**Biaxial strain in the (0001) plane as a route to a target in-plane stress in GaAlN2 (R3m)**

The aim is to find the biaxial strain in the (0001) plane at which GaAlN2 (R3m) has an in-plane stress of -3.67 GPa, within 0.70 GPa. Each run is a rev-vdW-DF2 calculation in VASP. Only -1.6, -0.8, +0.8 and +1.6 % are possible as settings for the runs.

Starting at +1.6 %, the calculation gives 6.87 GPa. The current result is too high, and more stretching needs more tensile stress. The search therefore continues with -0.8 %, which gives -3.76 GPa. That lies within the tolerance around the target of -3.67 GPa. The search stops here.